The target is a volume per atom of 13.10 Å³ for Hf2SN2 (P6_3/mmc), with a tolerance of 0.04 Å³. The setting varied is biaxial strain in the (0001) plane, and each point is calculated with PBEsol in VASP 6.6.1. Calculations are available only at -4.5, -3, -1.5 and 0 %.

The search begins at -3 %, with a result of 13.33 Å³. The current value is too high. It is known that stretching a crystal usually gives it more volume. Accordingly, -4.5 % comes next and yields 13.09 Å³. The search ends at -4.5 %, which gives 13.09 Å³ and so meets the target. The interpolated setting for exactly 13.10 Å³ is about -4.44 %.